At which pressure does the minimum direct gap of NaLiNb2O6 (R3) reach 3.60 eV, within 0.01 eV? This is answered here by calculations with r2SCAN in VASP 6.6.1. All geometries had been relaxed with PBEsol prior to the calculations reported here. For reference, the available settings are 0, 1.5, 3, 4.5 and 6 GPa, and no others.

Starting at 3 GPa, the calculation gives 3.62 eV.
This is too high. One run does not show which way to go, so a second run is made at 0 GPa. It gives 3.58 eV.
The last two points define a straight line that meets the target at about 1.5 GPa. At 1.5 GPa, the closest available setting, the value is 3.60 eV.
The value is now close enough to 3.60 eV, and the search ends after three runs.